The biaxial strain in the (0001) plane at which the in-plane stress of TiVO3 (R-3) reaches 5.386 GPa within 0.600 GPa is sought. It is determined by PBE calculations with VASP. Results can be obtained at -2, -1, +1 and +2 % and at no intermediate or additional settings.

The calculation at -2 % yields -5.935 GPa. It is known that more stretching needs more tensile stress. With the current value too low, -1 % was therefore chosen next, and -3.051 GPa was obtained.

The linear estimate based on the last two runs is +1.9 %. Taking the nearest available setting, +2 %, yields 5.195 GPa. Since the target is reached within the tolerance, the search is complete.